This part asks at which pressure the minimum direct gap of Cs2PbCl6 (Fm-3m) comes to 1.20 eV, with a tolerance of 0.03 eV. To answer this, calculations were run with PW91 in VASP 6.6.1. Only a fixed set of settings is available for the runs, namely 0, 1.5, 3 and 6 GPa.

The first run, at 0 GPa, gives 1.42 eV. Since the first result was too high and it came from the setting at the very end of the range, the search had to move in the only direction left. This led to 3 GPa, which gave 1.05 eV. The last two results suggest, using a straight line, that the target lies at about 1.8 GPa. The run at 1.5 GPa, the nearest available setting, gives 1.19 eV. Since this lies within the tolerance, no further runs are needed.

To make the steps easier to follow, every run described above is listed in the table below in the order it was made.

| pressure (GPa) | minimum direct gap (eV) |
|---|---|
| 0 | 1.42 |
| 3 | 1.05 |
| 1.5 | 1.19 |